I wanted to know at which share of Rb replaced by Li the volume per atom of RbAu (CsCl type) reaches 37.568 Å³, within 1.000 Å³. I answered this with calculations using PBE in VASP. Only the settings 0, 33.3, 66.7 and 100 % are open to calculation here.

The first run, at 33.3 %, gives 33.717 Å³. Too low, but from one run alone I could not tell which way to move. A second run at 66.7 % gives 23.765 Å³. That moved away from the target, so the next run was on the other side, at 0 %. The result is 36.900 Å³. The result meets the target of 37.568 Å³ within the tolerance, so the search ends after three runs.